Finding the biaxial strain in the (100) plane that gives Mg2SiSnN4 (I-4) a chosen volume per atom

The task is to find the biaxial strain in the (100) plane at which Mg2SiSnN4 (I-4) has a volume per atom of 11.83 Å³, within 0.03 Å³, using PBEsol in VASP. Calculations are available only at -3, -1.5, 0, +1.5 and +3 %.

The first run, at 0 %, gives 12.20 Å³. The value so far is too high. Since stretching a crystal usually gives it more volume, the next setting is -1.5 %, which gives 12.02 Å³. A linear estimate from the last two runs puts the target near -3.1 %. The closest available setting is -3 %, which gives 11.82 Å³. The search therefore ends, since the result is within the tolerance.